The aim of this search is the strain along the line at right angles to a shortest lattice vector under uniaxial stress that brings the minimum optical phonon frequency of C (single layer) to 801.92 cm⁻¹ within 0.50 cm⁻¹. All runs use PET-MAD-S 1.6 in UPET 0.3.1. For this question I am limited to the settings -2, -1, 0, +1 and +2 %, and I cannot place runs between them.

At 0 % I get 811.25 cm⁻¹.

The value is above the target, and with a single point I cannot tell which way to move. I tried +1 % next and got 811.70 cm⁻¹.

The last step went the wrong way, so I went to -2 % on the other side. It gives 801.72 cm⁻¹.

This meets the target within the tolerance, so I concluded the search after three runs.